What biaxial strain in its plane puts the mean nearest-neighbour distance of Mn2P2Te3S3 (single layer) at 2.3109 Å? Within 0.0020 Å is good enough. We try settings one by one with PBEsol in GPAW. We can't pick any setting we like. We can run at 0, +1, +2 and +4 %, and only there.

We start at 0 %. That gives 2.3004 Å.

Right now we are too low. Here is the physics: stretching a crystal usually moves its atoms apart. That points to +1 %. The result is 2.3096 Å.

That is inside the tolerance. We end the search after two runs.